We determine, with r2SCAN in VASP 6.6.1, the strain along [001] under uniaxial stress at which V4CN3 (Pm-3m) attains a density of 6.20 g/cm³ to within 0.01 g/cm³. Calculations are available only at -3.6, -2.4, -1.2 and 0 %.

The run at 0 % returns 6.14 g/cm³. Because stretching a crystal usually lowers its density, a value that is too low points to −1.2 %. It gives 6.19 g/cm³. This is within tolerance, and the search ends.